The aim was a density of 6.083 g/cm³ for Cd4Te3Se (P-43m), within 0.020 g/cm³, by varying the biaxial strain in the (111) plane. Calculations used LDA in VASP. Only -3, -1.5, 0, +1.5 and +3 % are available as settings for the runs.

At +3 %, the result is 5.792 g/cm³.

The current result is too low. Because stretching a crystal usually lowers its density, the search moved to 0 %, which gave 5.985 g/cm³.

The linear estimate is −1.5 %. The nearest setting we can use is −1.5 %. It gives 6.087 g/cm³.

The target was 6.083 g/cm³, and this result is within the tolerance. The search ended after three runs.